Bi5SbTe9 (Cm): dependence of the bulk modulus on share of Te replaced by S

Target: a bulk modulus of 34.6 GPa (tolerance 0.4 GPa) for Bi5SbTe9 (Cm), adjusted through the share of Te replaced by S. Method: MACE-MPA-0+D3(BJ), MACE. The computed settings are restricted to 11.1, 55.6, 77.8 and 100 %.

The search starts at 100 %, with a result of 29.9 GPa. An end setting was used first and its value is too low. Only one side is left to search, and 77.8 % comes next, with 32.4 GPa.

From a straight line through the previous two runs, the target is expected at about 58 %. The next run was therefore made at 55.6 % and gives 34.5 GPa. The result agrees with the target of 34.6 GPa within the tolerance, so no further runs were made.